At which biaxial strain in the (0001) plane does the mean nearest-neighbour distance of AlGaO3 (R3) reach 1.9030 Å, within 0.0020 Å? Runs with PBE in VASP answer this. Runs are restricted to 0, +0.75, +1.5 and +2.25 %, and the search is confined to these settings.

At 0 %, the first calculation gives 1.8978 Å. It is known that stretching a crystal usually moves its atoms apart. Because the current value is too low, the next run used +0.75 % and obtained 1.9066 Å. No setting reaches the target. The neighbouring settings 0 % and +0.75 % bracket 1.9030 Å, but neither result is within the tolerance. The closer one is +0.75 %, at 1.9066 Å, and a straight line between the two results would reach the target at about +0.44 %.